Finding the biaxial strain in the (0001) plane at which Zr2Hf3C2N3 (R3m) reaches a target mean nearest-neighbour distance

Goal: find the biaxial strain in the (0001) plane that gives Zr2Hf3C2N3 (R3m) a mean nearest-neighbour distance of 2.265 Å, to within 0.001 Å. Method: PET-OMAD-S in UPET. Runs are possible only at -1.6, -0.8, 0, +0.8 and +1.6 %.

Starting at +1.6 % gives 2.280 Å.

So far the value is too high. Physics helps here: stretching a crystal usually moves its atoms apart. The next run therefore uses 0 % and gives 2.265 Å. That is close enough to 2.265 Å. We stop here.